Aim: find the strain along [11-20] under uniaxial stress at which SrIn2As2 (P6_3/mmc) has a volume per atom of 27.81 Å³, within 0.03 Å³. Calculations with PBEsol in VASP 6.6.1. Runs can be set up at -3.6, -2.4, -1.2 and 0 %. Intermediate settings are not possible.

Starting at 0 %, the result is 27.96 Å³. So far the value is too high. The next run uses −1.2 %, chosen because stretching a crystal usually gives it more volume. It gives 27.79 Å³. The target was 27.81 Å³, and this result is within tolerance. Done. For exactly 27.81 Å³, interpolation gives about −1.06 %.